The task is to find the biaxial strain in the (001) plane at which BaBiO3 (C2/m) has a volume per atom of 17.517 Å³, to within 0.010 Å³. The volume per atom is calculated with SevenNet-0 in SevenNet. Keep in mind that the crystal can be computed at 0, +0.5, +1 and +1.5 % only.

The search begins with a run at 0 %, which gives 17.226 Å³. It is known that stretching a crystal usually gives it more volume. Since the value so far is too low, this points the search toward +1 %, and that setting gives 17.415 Å³.

A linear estimate based on the last two runs gives about +1.54 %. Running at the nearest setting, +1.5 %, yields 17.512 Å³. This meets the target of 17.517 Å³ within the tolerance, and the search ends.